Among 9 crystals that contain mercury, one with a transverse speed of sound of 1.962 km/s within 0.020 km/s is sought. The calculations use RPBE in SIESTA, one candidate at a time.

The mean atomic mass is already known for each candidate and is listed below.

| candidate | mean atomic mass (u) |
|---|---|
| Hg4TeS3 (P-4m2) | 128.3 |
| HgTe (zinc blende) | 164.1 |
| CdHgSeS (P3m1) | 106.0 |
| NaLiHg (P-6m2) | 76.8 |
| Rb2CdHgF6 (Fm-3m) | 59.8 |
| RbHgF3 (cubic perovskite) | 68.6 |
| MgHgTeSe (R3m) | 107.9 |
| HgTe (wurtzite) | 164.1 |
| NaAuHg (P-6m2) | 140.2 |

Guiding the choice is a rule from earlier results for crystals that contain mercury: as mean atomic mass rises, transverse speed of sound mostly falls. Starting with HgTe (wurtzite), the calculation gives 1.363 km/s. The value lies below the target. A candidate with a lower mean atomic mass is needed. RbHgF3, at 68.6 u, gives 1.720 km/s. Too low. Next is Rb2CdHgF6, whose mean atomic mass of 59.8 u is lower, with a result of 1.950 km/s. This crystal is the one that was looked for, and the search ends here.